# Search for a target mean nearest-neighbour distance among crystals of space group P3m1

The target was a mean nearest-neighbour distance of 2.4439 Å, within 0.0200 Å, and the candidates were 9 crystals of space group P3m1. I calculated them one at a time with PBEsol in VASP. I already had the mean atomic mass for all candidates:

```
candidate	mean atomic mass (u)
BaCd2SeC	91
Cd3HgSe2S2	95
Fe2Co3Pd	66
SnPbSeS	109
AgSbTeO	93
Cd4HgTe5	129
WMoTeO9	46
Si4Ge3Sn5	77
Zn3CdTe2Se2	90
```

I relied on a trend seen in earlier results for crystals of space group P3m1: a higher mean atomic mass mostly came with a larger mean nearest-neighbour distance.

The search began with Si4Ge3Sn5, for which I got 2.5144 Å. Since the value was too high, I went for Fe2Co3Pd, with a lower mean atomic mass of 66 u. It came out at 2.4510 Å. That matched the target of 2.4439 Å within the tolerance, which made this crystal the answer.